Searching crystals with the wurtzite structure for a target lattice parameter c

Here there are 12 crystals with the wurtzite structure, and the goal is the one whose lattice parameter c comes to 6.496 Å, within 0.090 Å. Each candidate is calculated separately with rev-vdW-DF2, using CP2K 2026.2. The table below gives the mean atomic mass, which we already have for each candidate.

```
candidate  mean atomic mass (u)
GeSn                         96
ZnS                          49
GePb                        140
CdS                          72
SnC                          65
AlP                          29
SiC                          20
WAs                         129
LiCl                         21
WP                          107
WN                           99
SiGe                         50
```

We lean on earlier results for crystals with the wurtzite structure here, which show that those with a higher mean atomic mass mostly also have a larger lattice parameter c.

The first calculation is for LiCl, and the result is 6.228 Å. We're below the target, so we pick ZnS, whose mean atomic mass of 49 u is higher. That gives 6.296 Å. A straight line through the last two results puts the target at a mean atomic mass of about 131 u. Among the candidates left, WAs comes nearest with 129 u, and it gives 8.914 Å. Following a straight line through the last two results lands at a mean atomic mass near 55 u. SiGe, at 50 u, is the nearest remaining match, and it gives 6.533 Å. So the search stops here, since this crystal is the one we were after, found after four runs.